Using PET-OMAD-S in UPET 0.3.1, runs on TiSi2 (Fddd) are made at several values of pressure until the Young's modulus comes to 244.52 GPa, within 3.00 GPa. Calculations could be carried out only at the following settings: 0, 4, 8 and 12 GPa.

The initial run at 4 GPa returned 263.93 GPa. The value exceeds the target, and one run alone does not indicate the direction. A second run at 12 GPa gave 299.56 GPa. The last two results, joined by a straight line, indicate roughly -0.4 GPa. At 0 GPa, the closest setting, the result was 245.19 GPa. The result agrees with the target of 244.52 GPa within the tolerance, so no further runs are needed. The search took three runs.